# NbSe2 (single layer): minimum optical phonon frequency controlled by biaxial strain in its plane

At which biaxial strain in its plane does NbSe2 (single layer) attain a minimum optical phonon frequency of 117 cm⁻¹, to within 1 cm⁻¹? This was determined from PBE calculations performed with CP2K. Calculations are available only at the following settings: 0, +1.2, +2.4 and +3.6 %.

The search started at 0 % with a result of 123 cm⁻¹. Since the initial calculation was performed at the extreme setting and already exceeded the target, the search could continue in one direction only. The setting +1.2 % was examined next and yielded 121 cm⁻¹.

A straight line through the last two runs reaches the target at about +3.6 %. The nearest available setting, +3.6 %, gives 113 cm⁻¹. Drawing a straight line through the two most recent runs gives an estimate of about +2.4 %. The nearest setting available is +2.4 %, which yields 117 cm⁻¹. This agrees with the target of 117 cm⁻¹ within the tolerance, and the search ends after four runs.